Finding a crystal with a chosen effective electron mass among crystals that contain sulfur

Among 13 crystals that contain sulfur, we seek one whose effective electron mass equals 0.161 mₑ within 0.020 mₑ, evaluating the candidates one after another with PBEsol+D3 in SIESTA. The candidates and their band gaps, known from earlier calculations, are listed below.

```
candidate   structure  band gap (eV)
ZnCd3SeS3         R3m            1.3
MgS            P6_3mc            3.5
MgZnCdS3         P3m1            1.9
Zn4TeS3          P3m1            0.4
Cd3SeS2         I-4m2            1.0
Cd6SeS5          P31m            1.2
Zn3Te2S         I-4m2            1.3
In4Se3S          C2/m            0.4
Al2SeS         P6_3mc            1.1
Cs2RbKS6           Cm            1.3
Cd5TeSe2S2      I-4m2            0.6
Al2SeS            R3m            1.1
Cd3Te2S         I-4m2            0.7
```

Previous results for crystals that contain sulfur suggest that their effective electron mass mostly rises with the band gap, being larger where the band gap is larger. This relation guided which candidates were tried.

We begin with In4Se3S, which gives 0.073 mₑ. To raise the result, we choose a crystal with a larger band gap, Cd5TeSe2S2 at 0.6 eV, which gives 0.076 mₑ. This is too low, so a crystal with a larger band gap comes next: Cd3SeS2, whose band gap is 1.0 eV. It gives 0.104 mₑ. From the last two results, a linear estimate suggests a band gap of about 1.8 eV. Among the remaining crystals, MgZnCdS3 (1.9 eV) lies nearest and gives 0.174 mₑ. The search ends with MgZnCdS3, whose result of 0.174 mₑ meets the target of 0.161 mₑ, after four runs.